Calculations with optB86b-vdW in VASP 6.6.1 are used to search 9 films with (11-20) faces for an electron affinity of 4.07 eV, within 0.04 eV. One candidate is calculated at a time. Prior to these calculations, all structures were relaxed with PBEsol.

Earlier calculations provide the band gap for each candidate. These values are given in the following table.

| candidate | crystal structure | film | band gap (eV) |
|---|---|---|---|
| CaCuP(11-20) | P6_3/mmc | 8.0 Å | 0.72 |
| AlP(11-20) | wurtzite | 9.7 Å | 1.88 |
| GaInSb2(11-20) | R3m | 8.9 Å | 0.59 |
| Zn7Al7P5S7N2(11-20) | – | 13 Å, N at the surface | 1.73 |
| SiGeSn2(11-20) | R3m | 8.6 Å, H-capped | 0.99 |
| Hg2Pb3Te5(11-20) | – | 11 Å, Hg at the surface | 0.24 |
| HgCdTe2(11-20) | P3m1 | 9.2 Å | 1.13 |
| CdPbSeS(11-20) | R3m | 4.1 Å | 1.81 |
| GeTe(11-20) | R3m | 22.9 Å | 0.44 |

Within films with (11-20) faces, earlier results show a smaller electron affinity for most of those with a larger band gap. This serves as a guide in choosing among the candidates.

1. The search begins with SiGeSn2(11-20). Its electron affinity is calculated as 3.70 eV.
2. With the result too low, a candidate with a smaller band gap is selected, namely GeTe(11-20) at 0.44 eV. It yields 4.32 eV.
3. Drawing a straight line through the two most recent results gives a band gap of roughly 0.66 eV. Among those left, CaCuP(11-20) (0.72 eV) is nearest and yields 3.09 eV.
4. The linear estimate based on the last two results corresponds to a band gap of approximately 0.50 eV. The next candidate is therefore GaInSb2(11-20), with 0.59 eV, which gives 4.10 eV.

This crystal matches the target of 4.07 eV within the tolerance. The search ends after four runs.